## Adjusting biaxial strain in the (110) plane to reach a target volume per atom in BaYAs (I4/mmm)

Target for this search: a volume per atom of 28.456 Å³ for BaYAs (I4/mmm), within 0.090 Å³, set by choosing the biaxial strain in the (110) plane. The runs are done with PBE in VASP. At present, the calculations can be carried out at -2, -1, 0, +1 and +2 % only.

The search begins at 0 %, which gives 29.122 Å³.

The value so far is too high. Because stretching a crystal usually gives it more volume, the next run uses -1 %, which gives 28.681 Å³.

The last change moved toward the target without reaching it, and -2 %, further on, gives 28.253 Å³.

No available setting gives a result within the tolerance. The target 28.456 Å³ falls between the results for -2 % and -1 %, two neighbours, and -2 % comes closest at 28.253 Å³. Interpolating in a straight line gives about -1.5 %.